Runs with EAM in LAMMPS search for the share of W replaced by Ta that brings the bulk modulus of PtW3 (Pm-3n) to 242.4 GPa, within 10.0 GPa. At 16.7, 66.7, 83.3 and 100 % a run is possible, and at no other setting.

A first calculation at 16.7 % returns 270.6 GPa. Already at an end of the range, the first run gave a value that is too high. That leaves settings on one side only. Next is 66.7 %, which gives 217.7 GPa. Between 16.7 % and 66.7 %, two neighbouring settings, the result passes 242.4 GPa. Neither is close enough. 66.7 % is nearest, with 217.7 GPa. By a straight line, the target would be reached at about 43 %.